To find the pressure at which Ge3C (R3m) has a density of 5.349 g/cm³ (within 0.030 g/cm³), I ran a series of GFN1-xTB calculations with tblite 0.8.0. Only 0, 4, 8 and 12 GPa are available as settings for the runs.

At 0 GPa, the first result is 5.128 g/cm³. Because pressure raises the density, a result that is too low points toward 4 GPa. Running that setting gives 5.338 g/cm³. That falls within the tolerance, so no further runs are needed.